**The mean nearest-neighbour distance of Ti2Al5Ni (P2) as a function of pressure**

At what pressure would the mean nearest-neighbour distance of Ti2Al5Ni (P2) reach 2.61 Å, within 0.01 Å? Calculations with PBEsol in VASP were used to find out. Only a fixed set of settings was available for the simulations: 0, 4, 8 and 16 GPa.

The search began at 0 GPa, which gave 2.67 Å. The value so far was too high. Since pressure usually brings the atoms closer together, the next run used 8 GPa, which gave 2.61 Å. With that, the target of 2.61 Å was met, and the search stopped.